At which biaxial strain in the (001) plane does the density of TiSiO4 (Cmmm) reach 4.146 g/cm³, within 0.010 g/cm³? Calculations with MACE-MPA-0+D3(BJ) in MACE are used to answer this question. Calculations are available only at the following settings: -2, -1, 0, +1 and +2 %.

At 0 %, the starting point, the calculation returns 4.258 g/cm³. It is well established that stretching a crystal usually lowers its density. As the current result was too high, the setting +1 % was the sensible next choice, and it returned 4.199 g/cm³. A linear estimate from the two most recent results points to roughly +1.9 %. The closest setting that can be used is +2 %, and it yields 4.141 g/cm³. The result falls within the tolerance, which concludes the search.